Matching a desired density of states near the Fermi level within a set of crystals that contain lutetium

The question here is which of 8 crystals that contain lutetium has a density of states near the Fermi level of 0.396 states/eV per atom, within 0.007 states/eV per atom. The density of states near the Fermi level is calculated one candidate at a time with r2SCAN in GPAW. Before these calculations, all structures were relaxed with PBE. For all candidates, the mean atomic mass is known in advance. The values are as follows.

\begin{tabular}{lrr}
\hline
candidate & structure & mean atomic mass (u) \\
\hline
BaLuAl4Ge4 & P2/m & 71.1 \\
SrLuAl4Ge4 & P2/m & 66.1 \\
CaLuAl4Ge4 & P2/m & 61.3 \\
LuInAg2 & Heusler & 126.4 \\
LuGa5Co & P4/mmm & 83.2 \\
LuAg2 & I4/mmm & 130.2 \\
LuZnAlPd & F-43m & 93.4 \\
LuInAu2 & Heusler & 170.9 \\
\hline
\end{tabular}

Earlier results for crystals that contain lutetium show that those with a higher mean atomic mass mostly have a higher density of states near the Fermi level. This guides the choice of the next candidate.

The search begins with LuZnAlPd. Its calculated density of states near the Fermi level is 0.377 states/eV per atom.

That is below the target, so we choose LuAg2, whose mean atomic mass of 130.2 u is higher. It gives 0.349 states/eV per atom.

Against expectation, the result for LuAg2 is further off. The mean atomic mass is only a rough guide, and the search proceeds. To bring the value up, we go to a higher mean atomic mass. The candidate LuInAu2, at 170.9 u, gives 0.394 states/eV per atom.

This is the crystal that was looked for, so the search ends here.